Our aim is to tune the biaxial strain in the (0001) plane until the minimum direct gap of SiC4 (R3m) equals 2.808 eV within 0.030 eV, with every step computed using LDA in CP2K 2026.2. Before these calculations, the crystal structures had been relaxed with a different method, namely PBE. The settings available for the runs are limited to -2, -1, 0, +1 and +2 %.

Starting at 0 %, we obtain 2.650 eV.

So far the value is below the target. To learn which way to go, we make a second run at +1 %, and it returns 2.800 eV.

The result is close enough to the target value of 2.808 eV to fall within the tolerance, and the search is complete after two runs.